What pressure brings the mean nearest-neighbour distance of GaCu6Sb (Pmm2) to 2.489 Å, within 0.003 Å? This was settled by calculations with LDA, using CP2K. Only 0, 5, 10 and 15 GPa are available as settings for these runs.

A value of 2.505 Å was obtained from the first run, at 10 GPa. The run so far gave a value that is too high, and pressure usually brings the atoms closer together. This points towards 15 GPa, which was run next and gave 2.488 Å.

The tolerance is met by this value, so the search was concluded. By interpolation between the runs, exactly 2.489 Å would be reached at about 14.71 GPa.